Goal: find the strain along [1-100] under uniaxial stress at which the uniaxial stress of Mg2Cu (P6_222) reaches 0.8 GPa, within 0.2 GPa. We run r2SCAN calculations in VASP 6.6.1. The setup allows runs at -2, -1, +1 and +2 % and at no other settings.

We start at +2 % and get 1.5 GPa. We know that more stretching needs more tensile stress. With the value too high, the next setting is -1 %, and it returns -0.8 GPa.

From the last two runs a straight line gives roughly +1.1 %. We take +1 % as the nearest setting. Result: 0.8 GPa. This meets the target of 0.8 GPa, so no further runs are needed.